## Search among crystals of the CsCl type for a given density

Among 10 crystals of the CsCl type, one with a density of 3.68 g/cm³, within 0.40 g/cm³, is sought. The density is obtained with PBE in VASP, one candidate per run. The candidates and their known mean atomic mass are as follows.

```
candidate,mean atomic mass (u)
BeRe,97.6
GaSb,95.7
NaZr,57.1
LiTa,93.9
CuPd,85.0
BaBr,108.6
SiF,23.5
TaF,100.0
CoSn,88.8
ZnAu,131.2
```

In earlier results for crystals of the CsCl type, the mean atomic mass and the density mostly rise together: a higher mean atomic mass comes with a higher density. This is used to select candidates.

The first calculation, for TaF, yields a density of 11.85 g/cm³.

Above target. Next is SiF, chosen for its lower mean atomic mass (23.5 u), with the result 2.82 g/cm³.

The value falls short of the target, so the search moves to a higher mean atomic mass. CuPd, at 85.0 u, gives 10.34 g/cm³.

Since the value is above the target, a crystal with a lower mean atomic mass is chosen next. This is NaZr (57.1 u), which gives 3.89 g/cm³.

This crystal is the one that was looked for, and the search ends here.